Here we search for the biaxial strain in its plane that gives GaInSe2 (single layer) a film height of 5.07 Å, to within 0.01 Å. The calculations are done with PBE, using GPAW. Only the following settings are open to us for calculations: 0, +1.2, +2.4 and +4.8 %. Any answer must come from one of these.

As a starting point we choose 0 %, and the calculation gives 5.12 Å. With +1.2 %, the next run gives 5.08 Å. We chose this setting because the first run, made at one end of the range, gave a value that was too high, which leaves only the settings on one side. This run, at +1.2 %, gives 5.08 Å and so meets the target. We are done after two runs.